**Data for crystals that contain copper: locating a given maximum zone-centre phonon frequency without LO shift**

The aim is to find which of 16 crystals that contain copper has a maximum zone-centre phonon frequency without LO shift of 140.37 cm⁻¹, to within 10.00 cm⁻¹. The maximum zone-centre phonon frequency without LO shift is calculated with PET-MAD-S 1.6 in UPET, one candidate at a time. The table below gives the known mean atomic mass of each candidate.

\begin{tabular}{lr}
\hline
candidate & mean atomic mass (u) \\
\hline
MgCu2GeSe4 (I-42m) & 67.49 \\
ZrCuPb2 (P4/nmm) & 142.29 \\
Cu3AsP (Cmme) & 59.31 \\
LiCdCu2 (P6\_3/mmc) & 61.61 \\
Cs2GaCuI6 (Fm-3m) & 116.05 \\
V3Cu2TeS6 (P-62m) & 49.99 \\
InCuTe2 (C2/m) & 108.39 \\
Al2CuAg (Pmm2) & 56.34 \\
ScAlCu2SeS3 (P1) & 46.77 \\
Cu2HN (R3m) & 35.53 \\
LiCu4Sb2P (P4/mmm) & 66.95 \\
Ti3Cu (Pm-3n) & 51.79 \\
Cu2HgSiS4 (I-4) & 60.50 \\
CuAgSi (P6\_3/mmc) & 66.50 \\
In3Cu2 (C2/m) & 94.31 \\
Mg2CuSn (F-43m) & 57.72 \\
\hline
\end{tabular}

Among crystals that contain copper, a higher mean atomic mass has mostly gone with a lower maximum zone-centre phonon frequency without LO shift in earlier results, and the choice of candidates is guided by this.

The first candidate is ScAlCu2SeS3, with a maximum zone-centre phonon frequency without LO shift of 426.63 cm⁻¹. The value is too high. A crystal with a higher mean atomic mass is taken next, Cu3AsP (59.31 u), and gives 368.70 cm⁻¹. A linear estimate from the last two results places the target at a mean atomic mass of about 108.74 u. The nearest remaining candidate is InCuTe2, at 108.39 u, which yields 145.46 cm⁻¹. This is the crystal sought, as its value is close enough to 140.37 cm⁻¹.